**MgZnCd2Te4 (Cm): determination of the biaxial strain in the (001) plane that yields a specified density**

At which biaxial strain in the (001) plane does MgZnCd2Te4 (Cm) attain a density of 5.065 g/cm³, within 0.009 g/cm³? The question was addressed by a series of PBE calculations in Quantum ESPRESSO. Runs can be carried out at -2, -1, 0, +1 and +2 % and at no other settings.

An initial calculation at 0 % resulted in 5.015 g/cm³. As the result is too low and stretching a crystal usually lowers its density, the search was moved accordingly. With -2 %, 5.116 g/cm³ was obtained. A linear estimate from the last two results places the target near -1.0 %. The closest available setting is -1 %, which gave 5.065 g/cm³. This lies within the tolerance, and the search was completed.

The sequence of runs is reproduced in the table that follows.

```
strain (%)  density (g/cm³)
0                     5.015
-2                    5.116
-1                    5.065
```